Finding the strain along [110] under uniaxial stress that gives PbTiO3 (P4mm) a chosen minimum direct gap

We seek the strain along [110] under uniaxial stress at which PbTiO3 (P4mm) has a minimum direct gap of 3.375 eV, to within 0.010 eV, and we use GLLB-SC in GPAW 26.7.0 to find it. Before these calculations, we relax the crystal structures with PBEsol. The calculations cover only the settings 0, +0.8, +1.6 and +2.4 %.

We start the search at +0.8 %, which gives 3.538 eV. This value is too high, and one run does not tell us which way to go, so we add a second run at +2.4 %. It gives 3.377 eV. The result is close enough to the target of 3.375 eV, so no further run is needed.